The task: find the thickness of a film with (010) faces at which BaSr (Cmmm) has a density of states near the Fermi level of 1.18 states/eV per atom, give or take 0.01 states/eV per atom. Each trial is a PBE calculation run in GPAW. A relaxation with PBEsol provided the crystal structures for these calculations. For this exercise, a calculation can be done at 6.7, 10.1, 13.4 and 16.8 Å, but not in between or beyond these values.

Run one is at 10.1 Å and yields 1.21 states/eV per atom. The value is above the target, but a single run does not show the direction. A second run at 16.8 Å gives 1.18 states/eV per atom. That is within the tolerance of the target, so no further runs are needed.